The goal is an in-plane stress of -1.016 GPa for Ga3InSbN3 (Cm), within 0.200 GPa. We vary the biaxial strain in the (001) plane and calculate with PBEsol in VASP 6.6.1. Calculations are available only at -2.4, -1.2, +1.2 and +2.4 %.

Run one uses +2.4 % and gives 1.913 GPa. The value so far is too high. Since more stretching needs more tensile stress, the next run uses -1.2 %. It gives -1.034 GPa. The result lies within the tolerance. The search ends after two runs. An interpolation between the runs places exactly -1.016 GPa at about -1.18 %.